## A crystal with a chosen elastic constant C11 among crystals that contain lead

The task is to find which of 11 crystals that contain lead has an elastic constant C11 of 266 GPa, to within 9 GPa. We work through the candidates one by one. The calculations use SevenNet-0 in SevenNet.

We already have the formation energy for each candidate from earlier calculations. Here they are.

```
candidate            formation energy (eV/atom)
TiTaPb2O6 (P4/mmm)                       −2.243
Ba4Sn3PbO12 (Im-3m)                      −2.097
TiSnPb2O6 (Fm-3m)                        −1.868
Sr6SnPbO2 (Fm-3m)                        −1.520
ZrTiPb2O6 (P4/mmm)                       −2.352
MgPbSe2 (R-3m)                           −0.877
Ca2PbCl6 (P-3m1)                         −2.040
SnPb6Se7 (R-3)                           −0.553
LiSc4Pb (P-6m2)                          −0.125
Si5Sn2Pb (P-42m)                          0.289
ZnPbTe2 (R-3m)                           −0.318
```

The choice was guided by earlier results for crystals that contain lead. In that group, those with a higher formation energy mostly have a lower elastic constant C11.

1. Our first candidate is MgPbSe2, with a calculated elastic constant C11 of 86 GPa.
2. The value is too low, so the next crystal needs a lower formation energy. We try ZrTiPb2O6 (−2.352 eV/atom) and get 262 GPa.

It meets the target within the tolerance. The search needed two runs to find this crystal.